Aim: to find the thickness of a film with (311) faces at which the band gap of Li2O (antifluorite) reaches 2.778 eV, within 0.004 eV. Method: PBEsol calculations in the unnamed code. The protocol allows calculations at 5.5, 9.7, 13.8 and 18 Å and at no intermediate or further settings.

At 9.7 Å the first result is 2.689 eV. The value falls short of the target, and one run does not show which way to go, so 13.8 Å is tried next. It gives 2.769 eV. Not far enough yet. The next setting, 18 Å, lies further in the same direction and returns 2.780 eV. With 2.780 eV, the run at 18 Å satisfies the target, so the search stops here after three runs.

Each of the runs described is set out in the table that follows, in the order performed.

| thickness (Å) | band gap (eV) |
|---|---|
| 9.7 | 2.689 |
| 13.8 | 2.769 |
| 18 | 2.780 |